**Selecting a crystal from crystals that contain silicon by its band gap**

To find which of 11 crystals that contain silicon reaches a band gap of 4.125 eV within 0.100 eV, the candidates are calculated in turn with LDA+U in SIESTA. For each candidate, the mean nearest-neighbour distance is already known from previous calculations and is listed below.

| candidate | structure | mean nearest-neighbour distance (Å) |
|---|---|---|
| TiSiO4 | Pmmm | 1.83 |
| TiSiO4 | P6_3mc | 1.65 |
| TiSiO4 | I-4 | 1.65 |
| TiSiO4 | P2 | 1.67 |
| SiGeSn2O8 | Cmm2 | 1.87 |
| SnSiO4 | Cmmm | 1.83 |
| Si3SnO8 | Immm | 1.80 |
| SiGeO4 | P6_3mc | 1.63 |
| SnSiO4 | P6_3mc | 1.66 |
| TiSiO4 | F-43m | 1.65 |
| WSiO5 | I4mm | 1.71 |

Among crystals that contain silicon, a larger mean nearest-neighbour distance has mostly gone with a smaller band gap in earlier results. This trend guides the choice of candidates.

Starting with TiSiO4 (Pmmm), the calculated band gap is 1.402 eV.

The result is below the target. The search therefore moves to a crystal with a smaller mean nearest-neighbour distance, SiGeO4 (1.63 Å), which gives 4.194 eV.

This crystal is the one that was looked for, so the search ends here.